Finding the pressure that gives BaSrHfTiO6 (F-43m) a prescribed change in volume per atom

The question to be answered is at which pressure the change in volume per atom of BaSrHfTiO6 (F-43m) reaches −7.3 %, within 0.3 %. It is answered by calculations with CHGNet 0.3.0 in the chgnet package. It is assumed that runs are possible at 5, 10, 15 and 20 GPa and at no other settings.

The first run, at 20 GPa, gives −9.4 %. At the first setting, which lies at one end of those available, the value is too low. It follows that the next candidate is 15 GPa. This run gives −7.5 %. Since this lies within the tolerance, no further run is needed.